The aim is to find the biaxial strain in the (111) plane at which the volume per atom of Sr (bcc) reaches 54.8 Å³, within 0.1 Å³. Calculations with r2SCAN+rVV10 in VASP 6.6.1 are used to answer this. Calculations are available only at the settings -1.5, -0.75, 0, +0.75 and +1.5 %.

The first run, at +1.5 %, gives 56.3 Å³. The value so far is too high. Since stretching a crystal usually gives it more volume, the next run used +0.75 %, which gave 55.6 Å³. A straight line through the last two runs reaches the target at about -0.11 %. The nearest available setting is 0 %, which gives 54.8 Å³. This is close enough to the target of 54.8 Å³, and the search stops.